### CdCu2SiTe4 (I-42m): finding the biaxial strain in the (110) plane that gives a chosen density

We seek the biaxial strain in the (110) plane at which the density of CdCu2SiTe4 (I-42m) comes to 5.876 g/cm³, within 0.020 g/cm³. Each run is a calculation with HSE06 in VASP. Calculations can be run only at the settings -2.4, -1.2, 0, +1.2 and +2.4 %.

The first run, at +2.4 %, gives 5.548 g/cm³. The current value is too low. Since stretching a crystal usually lowers its density, the setting should move accordingly. The next run uses +1.2 %. Its value is 5.643 g/cm³. A linear estimate from the last two runs puts the target near -1.7 %. We run at -1.2 %, the closest available setting, and obtain 5.808 g/cm³. The last two runs define a straight line. It meets the target at roughly -2.2 %, so the next run is at -2.4 %. The value is 5.886 g/cm³. This value is close enough to the target of 5.876 g/cm³. No further run is needed.